Which strain along [001] under uniaxial stress gives Mn2FeIr (Heusler) a transverse strain of 0.421 %, within 0.040 %, is the question here, and calculations with PBE in VASP 6.6.1 settle it. Only the settings -1, -0.5, +0.5 and +1 % enter the calculations, so the answer must come from among them.

The first run, at +0.5 %, gives -0.214 %. The search now has a value that is too low. Because a crystal that is stretched in one direction usually shrinks across it, it turns to -0.5 %, and this run produces 0.217 %. The two most recent runs define a straight line that meets the target at about -0.97 %. The run at -1 %, the nearest available setting, gives 0.434 %. With this result inside the tolerance, the search concludes.